For TaSe2 (R-3m), the strain along [1-100] under uniaxial stress that gives a Fermi velocity of 4.896 ×10⁵ m/s, within 0.003 ×10⁵ m/s, is sought with r2SCAN+D3(BJ) calculations in VASP 6.6.1. Only the settings 0, +0.8, +1.6 and +2.4 % are available for runs.

At 0 %, the result is 5.040 ×10⁵ m/s. The first run used the extreme setting and gave a value that is too high, so only settings on one side remain. The next is +0.8 %, which gives 4.949 ×10⁵ m/s.

On a straight line through the last two points, the target lies at about +1.27 %. A run at the nearest setting, +1.6 %, gives 4.895 ×10⁵ m/s. This is within tolerance of the target, 4.896 ×10⁵ m/s, and the search ends after three runs.